### Finding the share of S replaced by Se that gives SiS2 (CdI2 type) a chosen maximum gap near the Fermi level

This section determines the share of S replaced by Se that brings the maximum gap near the Fermi level of SiS2 (CdI2 type) to 1.31 eV within 0.01 eV. The calculations use rVV10 in the unnamed plane-wave code. The calculations cover only the settings 0, 2.08, 3.12 and 5.56 %.

At 5.56 %, the starting point, the calculation yields 1.19 eV. With the first run at the outermost setting and its value too low, all remaining settings lie on a single side. The calculation therefore continues with 3.12 %, which yields 1.22 eV.

We continue in the same direction, since the last step does not go far enough, and run at 0 %. This gives 1.31 eV. The value falls within the tolerance, which concludes the search.